The search described below seeks the strain along [0001] under uniaxial stress at which AlAgO2 (P6_3/mmc) has a density of 6.20 g/cm³, within 0.01 g/cm³, with every run done with PBEsol in the unnamed plane-wave code. Runs are available at 0, +1, +2 and +3 % and at no other settings, which means the setting in question can only be one of these.

A first calculation at 0 % yields 6.32 g/cm³. It is known that stretching a crystal usually lowers its density. With the current value too high, this pointed the search toward +1 %, and the run there gave 6.28 g/cm³. Drawing a straight line through the two most recent points puts the target at roughly +3.0 %, and the run at +3 %, the nearest available setting, yields 6.20 g/cm³. This lies within the tolerance, so the search ends here after three runs.

Taken together, the runs described above are summarized below in the order of their execution.

| strain (%) | density (g/cm³) |
|---|---|
| 0 | 6.32 |
| 1 | 6.28 |
| 3 | 6.20 |